This memo describes a search for the biaxial strain in the (001) plane at which In6AsP5 (C222) has a volume per atom of 26.292 Å³, within 0.030 Å³. Each run is a calculation with PET-OMAD-S in UPET 0.3.1. Runs are possible at 0, +1, +2 and +3 % and at no other setting.

We start at 0 %, which gives 25.859 Å³. With the result too low, the choice of the next setting follows from the fact that stretching a crystal usually gives it more volume. Running +1 % gives 26.080 Å³. Drawing a straight line through the last two results gives about +2.0 % for the target. The closest setting that can be run is +2 %. It gives 26.290 Å³. With this result inside the tolerance, the search for 26.292 Å³ is complete after three runs.